**Screening films with (0001) faces for a desired surface energy**

This section searches 13 films with (0001) faces for one whose surface energy equals 0.82 J/m², allowing a deviation of 0.09 J/m². Each candidate is calculated separately in LAMMPS with MEAM. The following table lists the mean nearest-neighbour distance of the candidates, taken from earlier calculations.

```
candidate       crystal structure    film  mean nearest-neighbour distance (Å)
Fe4CoNi2(0001)               R-3m  11.5 Å                                 2.41
MnFe2Ni9(0001)              P-3m1   6.1 Å                                 2.48
FeCo2(0001)             CdI2 type  12.3 Å                                 2.50
Cu(0001)                      hcp  16.5 Å                                 2.53
Co(0001)                      hcp  14.1 Å                                 2.47
MnFe2(0001)             CdI2 type   4.9 Å                                 2.40
Fe4Co(0001)                  R-3m  12.3 Å                                 2.42
Ir(0001)                      hcp   6.7 Å                                 2.71
Li(0001)                      hcp  10.0 Å                                 3.02
Rh(0001)                      hcp  11.0 Å                                 2.68
Pb(0001)                      hcp   8.8 Å                                 3.43
Al3Ni2(0001)                P-3m1   9.8 Å                                 2.44
Ag(0001)                 P6_3/mmc  16.9 Å                                 2.85
```

For films with (0001) faces, previous results suggest that the mean nearest-neighbour distance and the surface energy tend to move in opposite directions: those with a larger mean nearest-neighbour distance mostly have a lower surface energy. This serves as a guide in the present search.

The first candidate is MnFe2(0001), with a surface energy of 2.03 J/m². The result is above the target, which points to a crystal with a larger mean nearest-neighbour distance. For Ag(0001), with a mean nearest-neighbour distance of 2.85 Å, the value obtained is 0.83 J/m². As this value is within the tolerance of the target, the search is concluded, and this crystal is the one sought.